# Finding the biaxial strain in the (100) plane that gives Sb2Se3 (Pnma) a chosen volume per atom

In this part I wanted to find out at which biaxial strain in the (100) plane the volume per atom of Sb2Se3 (Pnma) reaches 26.00 Å³, within 0.04 Å³. To answer this I ran calculations with PBE+D3(BJ) in VASP. Runs were possible only at -4.5, -3, -1.5 and 0 %, so I had to choose from these values.

I started at 0 % and got 26.37 Å³. The value so far was too high. Since stretching a crystal usually gives it more volume, I moved to −3 %, which gave 25.72 Å³. From a linear estimate based on the last two runs, the target should be at about −1.7 %. I ran the closest available setting, −1.5 %, and got 25.99 Å³. Because this result is within the tolerance of the target, I did not need any further runs.